## Screening crystals that contain indium for a specified longitudinal speed of sound

This entry documents a search among 13 crystals that contain indium for a longitudinal speed of sound of 6.98 km/s (tolerance 0.10 km/s), evaluating candidates individually with PBE in Quantum ESPRESSO.

For reference, the volumes per atom of the candidates, taken from earlier calculations, are as follows.

```
candidate          volume per atom (Å³)
AlInCdO4 (R3m)                     12.6
YScInN3 (I4mm)                     13.2
Al3InSb4 (P-43m)                   31.5
InPd (CsCl type)                   18.0
YSc2InN4 (I4/mmm)                  12.8
GaInO3 (P6_3/mmc)                  11.9
AlIn2As2P (I-4m2)                  26.4
ScInN2 (P-4m2)                     15.3
InBiN2 (P4/mmm)                    15.3
LiIn2Pt (Heusler)                  18.1
ScGaInN3 (P3m1)                    11.4
Sc4InN5 (I4/m)                     11.8
InAlN2 (P-4m2)                     13.1
```

The choice of candidate is guided by earlier results for crystals that contain indium: where the volume per atom is larger, the longitudinal speed of sound is mostly lower. The first calculation, for ScInN2, yields 6.10 km/s. Since the result is below target, Sc4InN5 is chosen for its smaller volume per atom of 11.8 Å³. It gives 8.39 km/s. A straight line through the last two results puts the target at a volume per atom of about 14.0 Å³. Of the remaining candidates, YScInN3 comes nearest (13.2 Å³) and gives 6.96 km/s. As the result falls within the tolerance, this crystal is the one the search was for.